## Search among crystals of space group Pm-3n for a target lattice parameter a

Among 13 crystals of space group Pm-3n, one with a lattice parameter a of 4.668 Å (tolerance 0.030 Å) is sought. Candidates are calculated one by one using r2SCAN in the unnamed plane-wave code. The table below gives the mean atomic mass of every candidate, known in advance.

| candidate | mean atomic mass (u) |
|---|---|
| V3Cu | 54 |
| Cu3As | 66 |
| Nb3As | 88 |
| OsMo3 | 120 |
| Nb3Os | 117 |
| Hf3Ge | 152 |
| Tl3Au | 203 |
| MgTa3 | 142 |
| Nb3Co | 84 |
| V3Si | 45 |
| Mo | 96 |
| V3Sn | 68 |
| Ta3Sb | 166 |

In earlier results for crystals of space group Pm-3n, mean atomic masses and lattice parameters a mostly moved in the same direction: a higher mean atomic mass, a larger lattice parameter a. This trend guides the selection here. Starting with Nb3Os, the calculated lattice parameter a is 5.147 Å. Too high. Moving to a lower mean atomic mass, V3Cu (54 u) is calculated and yields 4.681 Å. That matches the target of 4.668 Å, so this crystal is the one sought. The search is complete after two runs.